**Search among crystals of four elements for a crystal with a set effective hole mass**

Among 12 crystals of four elements, a crystal with an effective hole mass of 1.9 mₑ, within 0.1 mₑ, is sought. Candidates are calculated one after the other with r2SCAN in the unnamed plane-wave code. The crystal structures had been relaxed with PBEsol before these calculations were made. For each candidate, the band gap has been determined in earlier calculations. These values are collected in the table below.

| candidate | band gap (eV) |
|---|---|
| Li2CdGeS4 (Pmn2_1) | 2.9 |
| Sc2Al2SiO8 (C2/m) | 4.4 |
| SrCaZr2O6 (I-42m) | 4.4 |
| GaTlTeSe (Ama2) | 0.7 |
| Zr2Hf2GeO10 (R-3m) | 2.9 |
| AlGa2BN4 (P3m1) | 3.3 |
| SiSn2CO8 (P3m1) | 1.9 |
| Ge2SnTe2Se (P1) | 0.4 |
| Li2NbSbO6 (R-3) | 3.4 |
| Ba2VAlO6 (Pmm2) | 0.7 |
| AlGa2In2As5 (R3m) | 0.5 |
| Ca2ZrHfS6 (Pmc2_1) | 0.8 |

Among crystals of four elements, a larger band gap has mostly been found together with a larger effective hole mass in earlier results. The choice of the next candidate is guided by this.

1. A first calculation was made for GaTlTeSe, giving 0.4 mₑ.
2. The value is too low. The search moves to a larger band gap. For Li2CdGeS4, with 2.9 eV, the result is 0.8 mₑ.
3. To bring the result up, a candidate with a larger band gap is needed. The next calculation is for Sc2Al2SiO8, with a band gap of 4.4 eV, and gives 1.9 mₑ.

The result matches the target, 1.9 mₑ, and this crystal is accepted. The search is completed after three runs.